The aim was a density of 16.62 g/cm³ for W2Mo (CdI2 type), with a tolerance of 0.03 g/cm³, reached by varying the biaxial strain in the (0001) plane. All runs were done in the unnamed plane-wave code at the PBEsol level. Runs were available for -1.5, -0.75, 0, +0.75 and +1.5 %, and only for these.

The first run, at 0 %, gave 16.47 g/cm³.

The value so far was too low. Because stretching a crystal usually lowers its density, the next run used -0.75 %, which gave 16.61 g/cm³.

This was within the tolerance, and the search ended after two runs.